Which of 11 crystals of space group R3m has a minimum direct gap of 3.00 eV, within 0.10 eV? We calculate the minimum direct gap with HSE06@PBE in GPAW 26.7.0, one candidate at a time. The crystal structures used here had been relaxed beforehand with PBEsol. For all candidates, the mean atomic mass is known in advance:

```json
[
  {"candidate": "Ag2IBr", "mean atomic mass (u)": 105.6},
  {"candidate": "MgCdSe2", "mean atomic mass (u)": 73.7},
  {"candidate": "Na2Li2SO", "mean atomic mass (u)": 18.0},
  {"candidate": "Ge2SiN4", "mean atomic mass (u)": 32.8},
  {"candidate": "NaNbO3", "mean atomic mass (u)": 32.8},
  {"candidate": "Cs2ZrI3Cl3", "mean atomic mass (u)": 93.8},
  {"candidate": "KNbO3", "mean atomic mass (u)": 36.0},
  {"candidate": "Zn2SeS", "mean atomic mass (u)": 60.4},
  {"candidate": "Ga2CdO4", "mean atomic mass (u)": 45.1},
  {"candidate": "SnPbTeSe", "mean atomic mass (u)": 133.1},
  {"candidate": "ZnHgSeS", "mean atomic mass (u)": 94.3}
]
```

Among crystals of space group R3m, a higher mean atomic mass has mostly gone with a smaller minimum direct gap in earlier results. This guides which candidate to try next. MgCdSe2 is the first candidate. Its result is 2.19 eV. The result is too low. Going to a lower mean atomic mass leads us to Ga2CdO4 (mean atomic mass 45.1 u), with a result of 3.06 eV. This crystal meets the target within the tolerance, and no further candidates need to be checked.